The search covers 15 crystals that contain lead and looks for an effective hole mass of 0.655 mₑ, allowing 0.050 mₑ. Candidates are calculated singly with PBEsol, using VASP. Each candidate's minimum direct gap has been calculated before, and the table below summarizes these results.

```
candidate     structure  minimum direct gap (eV)
ScNbPb2O6         Fm-3m                      2.5
Cs2Pb2Br3F3        Pmm2                      2.8
Ti2GePbO6        P4/mmm                      1.8
Cd3PbTe4            R3m                      1.0
Zn5PbSe3S3           Cm                      1.5
TiSnPb2O6          Amm2                      2.2
CdPbSe2           P-4m2                      1.1
Ge2Pb4TeSe4S       Amm2                      0.5
GePbTeS             R3m                      0.4
SrTi2PbO6         P-6m2                      1.6
Mg3Pb2SeS4         Imm2                      1.3
Cs2GePbI6         Fm-3m                      0.7
ZrHf2Pb3O9         Amm2                      2.8
CdPb3S4            R-3m                      0.5
PbTe          rock salt                      0.7
```

Earlier results for crystals that contain lead indicate that a larger minimum direct gap mostly goes with a larger effective hole mass, and the workflow uses this to choose among the candidates.

Starting the search, CdPb3S4 is calculated first and gives 0.285 mₑ. This is too low, so the next candidate should have a larger minimum direct gap. The choice is Cd3PbTe4, whose minimum direct gap is 1.0 eV, and it gives 0.543 mₑ. Drawing a straight line through the two most recent results places the target near a minimum direct gap of 1.2 eV. The nearest remaining crystal is CdPbSe2, at 1.1 eV, which yields 0.635 mₑ. With this value the crystal meets the requirement, and no further candidates need to be calculated.